**Choice of biaxial strain in the (001) plane for a target volume per atom in Ba2TiSi2O8 (P4bm)**

At what biaxial strain in the (001) plane does Ba2TiSi2O8 (P4bm) have a volume per atom of 15.218 Å³, to within 0.040 Å³? I find out with calculations in VASP, using r2SCAN. I can only run calculations at the following settings: 0, +1.5, +3 and +4.5 %.

The run at 0 % comes first and gives 14.674 Å³. Because stretching a crystal usually gives it more volume, a value that is too low tells me which side to search. I choose +1.5 % and obtain 14.880 Å³. The linear estimate through the last two points is +4.0 %. Taking the nearest available setting, +4.5 %, I obtain 15.304 Å³. The target lies between the results at +1.5 % and +4.5 %, so I run next at +3 %, between the two. It gives 15.090 Å³. No available setting meets the target. The neighbouring settings +3 % and +4.5 % give results on either side of 15.218 Å³, and neither is close enough. I report +4.5 % as the closest, with 15.304 Å³, and estimate by linear interpolation that the target would be reached at about +3.9 %.